Worked exercise: using PBEsol in FLEUR, determine the biaxial strain in the (001) plane for which the minimum direct gap of MgSiN2 (I-42d) equals 3.78 eV to within 0.01 eV. The crystal structures had been relaxed beforehand with r2SCAN. The settings at which a run can be made are -3.6, -2.4, -1.2 and 0 %, and none besides.

The opening run is made at 0 %, and it returns 3.58 eV.
With the first run made at a limit of the range and its value too low, settings on only one side are left for consideration. -2.4 % is selected next. The result is 3.69 eV.
From a linear estimate, about -4.4 % should hit the target. The closest available setting is -3.6 %, and its result is 3.78 eV.
We are within the tolerance, so the search is complete.